Matching a target minimum direct gap within a set of crystals with the rock-salt structure

We searched 10 crystals with the rock-salt structure for a minimum direct gap of 3.0 eV (within 0.1 eV). The minimum direct gap of each candidate was computed in turn with LAK in VASP. Before the calculations reported here, each structure was relaxed with PBE.

For guidance we list the known mean atomic mass of each candidate:

```
candidate	mean atomic mass (u)
ScN	29.48
InN	64.41
PbSe	143.09
MgO	20.15
KI	83.00
CdO	64.20
PbS	119.63
AgF	63.43
MgSe	51.64
KBr	59.50
```

Among crystals with the rock-salt structure, a higher mean atomic mass has mostly gone together with a smaller minimum direct gap in earlier results. This trend guides which candidate we try next.

For KBr, the first candidate, we obtain 4.8 eV. This is too high, so we turn to a crystal with a higher mean atomic mass: PbS, whose mean atomic mass is 119.63 u. It gives 1.1 eV. Following a straight line through the previous two results, the target lies at a mean atomic mass of about 88.75 u. We therefore take KI, whose mean atomic mass of 83.00 u is closest among the rest, and obtain 4.3 eV. None of the candidates left untried has a mean atomic mass between 83.00 u and 119.63 u, which is where the results and the search rule place the crystal we want. We therefore close the search without a match. Of all the crystals computed, KI came nearest, at 4.3 eV.